The question here is at which strain along [001] under uniaxial stress the mean nearest-neighbour distance of NbW3S8 (Pmm2) reaches 2.4112 Å, within 0.0006 Å, and calculations with GFN1-xTB in tblite 0.8.0 are used to answer it. Only the settings -2.4, -1.2, 0, +1.2 and +2.4 % are open to calculation, which means that the value in question has to be located within this fixed set.

The search opens with a run at 0 %, which gives 2.4094 Å. It is known that stretching a crystal usually moves its atoms apart. With the current value too low, this fixes the side on which the search must continue, and the run with +2.4 % returned 2.4127 Å. A linear estimate from the last two results places the target at about +1.3 %, so the next run is made at +1.2 %, the closest setting available, and gives 2.4111 Å. The result falls within the tolerance of the target, and the search is complete after three runs.